### Finding the biaxial strain in the (0001) plane that gives Li2TaSbO6 (R3) the required mean nearest-neighbour distance

The question is at which biaxial strain in the (0001) plane the mean nearest-neighbour distance of Li2TaSbO6 (R3) reaches 1.968 Å, within 0.001 Å. We answer it with PET-OMAD-S calculations in UPET 0.3.1. Keep in mind that the calculations are available at -1, -0.5, 0, +0.5 and +1 % and at no other settings.

Run 1 is at -1 % and yields 1.958 Å. The current value is too low, and stretching a crystal usually moves its atoms apart. This points to 0 % as the next setting. The run gives 1.968 Å. This falls inside the tolerance, so no further runs are needed. In total the search took two runs.